The question here is which strain along [11-20] under uniaxial stress brings the density of states near the Fermi level of Sc6NiTe2 (P-62m) to 1.265 states/eV per atom within 0.004 states/eV per atom. It is answered with PBEsol calculations in VASP. The choice is limited to -2.4, -1.6, -0.8 and 0 %, because runs were possible only at these settings.

Starting at 0 % gives a value of 1.276 states/eV per atom. With the first run at the limit of the range and its value too high, only the settings on the far side were left to try. -0.8 % came next and gave 1.255 states/eV per atom. Both -0.8 % and 0 % miss the target of 1.265 states/eV per atom, one from above and one from below, and no setting lies between them. The closer one is -0.8 %, which gave 1.255 states/eV per atom. Drawing a straight line between the two results gives about -0.42 % for the target.